Out of 11 crystals that contain cadmium, I want one whose basal-plane thermal expansion coefficient at 300 K comes to 15 ×10⁻⁶/K within 1 ×10⁻⁶/K. The calculations use PBEsol in VASP, and I do them for one candidate at a time. The candidates and their formation energies, taken from earlier calculations, are listed below.

```
candidate,structure,formation energy (eV/atom)
CdS,NiAs type,-0.4918
Cd3SnS4,P4/mmm,-0.5084
CdPb2Se3,P-3m1,-0.5095
BaCd2As2,P-3m1,-0.6406
KCdSb,P4/nmm,-0.3903
CdS,P6_3mc,-0.6202
CaCd2P2,P-3m1,-0.5850
Zn2CdTeS2,P3m1,-0.5457
KCdBi,P4/nmm,-0.3207
CdPt,P4/mmm,-0.3105
KCdP,P4/nmm,-0.3542
```

For crystals that contain cadmium, earlier results link a higher formation energy to a larger basal-plane thermal expansion coefficient at 300 K in most cases. That guided which candidate I took.

For KCdSb, the first candidate, I get 23 ×10⁻⁶/K. Since the result is above the target, I picked a crystal with a lower formation energy: Zn2CdTeS2, at -0.5457 eV/atom. It gives 8 ×10⁻⁶/K. A straight line through the last two points gives a target formation energy of roughly -0.4732 eV/atom. Among those left, CdS (NiAs type) is closest at -0.4918 eV/atom, and its result is 16 ×10⁻⁶/K. This crystal meets the criterion, so I stopped after three runs.